At what pressure does ScZnInO4 (R3m) have a minimum direct gap of 1.75 eV, within 0.01 eV? PBE runs in CP2K 2026.2 are used to find out. Runs are possible only at 0, 2, 4 and 8 GPa.

At 8 GPa, the first result is 1.89 eV.

Already at an end of the range, the first run gave a value that is too high. That leaves settings on one side only. Next is 2 GPa, which gives 1.75 eV.

Here the search ends, since the result is within the tolerance.